At which biaxial strain in the (0001) plane does Ti2NbCN2 (P-3m1) reach a mean nearest-neighbour distance of 2.120 Å, within 0.002 Å? We answer this with MACE-MPA-0 calculations in MACE. Any run has to use one of -4.5, -3, -1.5 and 0 %.

Starting at 0 %, the calculation yields 2.154 Å. So far the result is too high. Given that stretching a crystal usually moves its atoms apart, -3 % is the natural next step, and it gives 2.130 Å. The linear estimate from the last two runs is about -4.2 %. At -4.5 %, the nearest setting available, the result is 2.119 Å. The search ends at -4.5 % with 2.119 Å, after three runs.